PBEsol calculations in GPAW are used to find the biaxial strain in the (0001) plane at which HfN (NiAs type) has a mean nearest-neighbour distance of 2.227 Å, to within 0.003 Å. Only the settings -3, -1.5, 0, +1.5 and +3 % are open for runs.

At 0 % the calculation gives 2.256 Å. The last result is too high, and stretching a crystal usually moves its atoms apart. The next run therefore uses -3 % and gives 2.227 Å. That lies close enough to the target of 2.227 Å, and the search stops here after two runs.